The task was to identify, among 12 crystals that contain potassium, a crystal with a mean nearest-neighbour distance of 3.78 Å ± 0.06 Å. I calculated candidates one by one using PBE+D3 in CP2K 2026.2. Below, each candidate is shown with its mean atomic mass, known in advance.

```
candidate,structure,mean atomic mass (u)
K2SnBr6,P4/mnc,75
KInSe2,I-42d,78
KZnF3,cubic perovskite,32
K2IBr,P4/mmm,71
K5CuSe3,P-62m,55
K3Bi,Fm-3m,82
K2NaAlAs2,Ibam,46
K2LuAgCl6,Fm-3m,57
K2Al2Sb2O7,P-3m1,38
K2NaAlF6,Fm-3m,24
KNaTe,half-Heusler,63
K5LiSe3,P-62m,49
```

Earlier results for crystals that contain potassium show that those with a higher mean atomic mass mostly have a larger mean nearest-neighbour distance. I use this to guide the choice.

I started with KZnF3 and obtained 2.24 Å. The result is below the target. Next came K3Bi, with a higher mean atomic mass of 82 u, which gave 3.75 Å. This is the crystal the search was meant to find, and no further candidates need checking.